Finding the biaxial strain in the (111) plane that gives YPtBi (half-Heusler) the wanted mean nearest-neighbour distance

I looked for the biaxial strain in the (111) plane that brings the mean nearest-neighbour distance of YPtBi (half-Heusler) to 2.780 Å, within 0.004 Å, using LDA in SIESTA. Keep in mind that runs are only possible at -4.5, -3, -1.5 and 0 %, so the answer has to be one of those settings.

I started at 0 % and got 2.860 Å. The current value is too high, and stretching a crystal usually moves its atoms apart. That makes -1.5 % the sensible next step. It gave 2.832 Å.

A straight-line fit to the last two runs points to about -4.3 %. The nearest setting is -4.5 %, with a result of 2.780 Å. That's within the tolerance, so the search is done.